This section searches 11 crystals of three elements for a longitudinal speed of sound of 7.57 km/s within 0.10 km/s, calculating one candidate at a time with rSCAN in GPAW 26.7.0. For each candidate, the table below gives the mean nearest-neighbour distance obtained in previous calculations.

| candidate | structure | mean nearest-neighbour distance (Å) |
|---|---|---|
| LiZnP | half-Heusler | 2.470 |
| CsLiSe | P4/nmm | 2.996 |
| TiNiGe | half-Heusler | 2.430 |
| Sr3PbO | Pm-3m | 2.800 |
| Al4AsP3 | I-42m | 2.380 |
| RbKTe | half-Heusler | 3.625 |
| TiPdGe | half-Heusler | 2.560 |
| LiZnAs | half-Heusler | 2.558 |
| NaLi3I4 | Pm-3m | 3.081 |
| TiNiSn | half-Heusler | 2.553 |
| NaLiS | half-Heusler | 2.675 |

Within crystals of three elements, those with a larger mean nearest-neighbour distance have in earlier results mostly shown a lower longitudinal speed of sound. The next candidate is chosen with this in mind.

Starting with RbKTe, one obtains 2.71 km/s. The value lies below the target. Choosing a smaller mean nearest-neighbour distance, the next candidate is LiZnP at 2.470 Å, giving 6.32 km/s. Too low a result calls for a smaller mean nearest-neighbour distance. The candidate Al4AsP3, at 2.380 Å, gives 7.53 km/s. The crystal sought has thereby been found, after three runs in total.